The biaxial strain in the (100) plane is varied until the calculated mean nearest-neighbour distance of Co2PdPtO4 (C2/m) comes within 0.0010 Å of 1.9095 Å. All runs use PBEsol in VASP 6.6.1. Calculations can be carried out only at the following settings: -3, -1.5, 0, +1.5 and +3 %.

The initial run is made at +3 % and gives 1.9245 Å. At this stage the result was too high. It is known that stretching a crystal usually moves its atoms apart. Accordingly, the search moved to 0 %, where the calculated value was 1.9093 Å. As this is within the tolerance of the target value, no further runs were made. The search required two runs.